# The share of S replaced by Te at which CuInS2 (I-42d) reaches a set volume per atom

The target is a volume per atom of 22.795 Å³ for CuInS2 (I-42d), with a tolerance of 0.400 Å³. The setting varied is the share of S replaced by Te. Each run uses PBEsol in SIESTA 5.4.2. Calculations are available only at 0, 25, 50, 75 and 100 %.

Run 1 is at 50 % and gives 25.082 Å³. The target is lower than this. To learn which way to go, a second run is made at 100 %. It yields 29.928 Å³. The straight line through the last two points gives 26 %. The nearest possible setting is 25 %. There the value is 22.991 Å³. The result matches the target of 22.795 Å³ within the tolerance. No further run is needed.